The task is to find the biaxial strain in the (001) plane at which CeO2 (fluorite) has a mean nearest-neighbour distance of 2.3353 Å, within 0.0010 Å. I use PBEsol in GPAW for the calculations. You can choose among -1, -0.5, 0, +0.5 and +1 %, since these are the settings at which runs can be done.

My first run, at +0.5 %, gives 2.3457 Å.

With the value too high, I look at what we know: stretching a crystal usually moves its atoms apart. This points me to 0 %, and that run gives 2.3403 Å.

By a straight line through the two most recent points, the target lies at about -0.46 %. At -0.5 %, the closest setting I can use, I get 2.3349 Å.

That is within the tolerance, which ends the search.